### A worked example: the mean nearest-neighbour distance of InP (zinc blende) as a function of the biaxial strain in the (111) plane

The task: find the biaxial strain in the (111) plane at which InP (zinc blende) has a mean nearest-neighbour distance of 2.5501 Å, give or take 0.0007 Å. Calculations with PBEsol, run in VASP, will answer it. Keep in mind that runs can only be done at the following settings: -0.75, 0, +0.75 and +1.5 %.

Our first try is at 0 %, and it gives 2.5457 Å.

So far the value is too low. Since stretching a crystal usually moves its atoms apart, the next setting should lie on the side this points to, so we try +1.5 %. It gives 2.5497 Å.

Since this lies within the tolerance, no further runs are needed.